The question here is at which pressure the lattice parameter a of GaB3As2N2 (Pmm2) reaches 3.1741 Å, within 0.0005 Å. We answer it with rVV10 calculations in the unnamed code. The available settings are limited to 0, 2, 4 and 6 GPa.

The first calculation is done at 0 GPa. It comes out at 3.1773 Å. Our current value is too high, and pressure usually shortens the lattice parameters. The search therefore moves to 2 GPa, which gives 3.1738 Å. This lies within the tolerance around the target of 3.1741 Å, and the search stops after two runs.